## Lattice parameter a of LaScO3 (P3m1) as a function of pressure

At which pressure does the lattice parameter a of LaScO3 (P3m1) come to 3.698 Å, within 0.002 Å? Runs with PBE in VASP were made to find out. Only the settings 0, 2, 4 and 8 GPa were available for the runs.

A first run at 0 GPa gave 3.711 Å. Because pressure usually shortens the lattice parameters and the value so far was too high, the setting 4 GPa was tried next. It gave 3.687 Å. A straight line through the last two runs reached the target at about 2.2 GPa. The nearest setting available, 2 GPa, gave 3.698 Å. This was close enough to 3.698 Å, and the search was closed after three runs.

All runs described above are listed below in the order in which they were made.

| pressure (GPa) | a (Å) |
|---|---|
| 0 | 3.711 |
| 4 | 3.687 |
| 2 | 3.698 |